# Search for a target effective hole mass among crystals of space group R3m

The question is which of 9 crystals of space group R3m has an effective hole mass within 0.050 mₑ of 1.816 mₑ. PBE calculations in ABINIT are done for one candidate at a time. The geometries were taken from earlier relaxations with PBEsol.

The table below lists the band gap of each candidate, taken from earlier calculations.

\begin{tabular}{lr}
\hline
candidate & band gap (eV) \\
\hline
BaCaBr2F2 & 4.840 \\
MgCdTe2 & 1.385 \\
GaAlP2 & 0.697 \\
SiC & 1.958 \\
ZnSiN2 & 0.737 \\
Rb2TeBr3Cl3 & 2.172 \\
ZrSiC2 & 0.989 \\
Al2AsP & 1.376 \\
RbLuAsI & 1.994 \\
\hline
\end{tabular}

For crystals of space group R3m, earlier results indicate that the effective hole mass is mostly larger when the band gap is larger. This rule guided the next choice.

The first calculation is for MgCdTe2 and gives 0.268 mₑ. The value is under the target. Next is BaCaBr2F2, whose band gap is larger, at 4.840 eV. The result is 1.847 mₑ. This crystal is therefore the one that was looked for.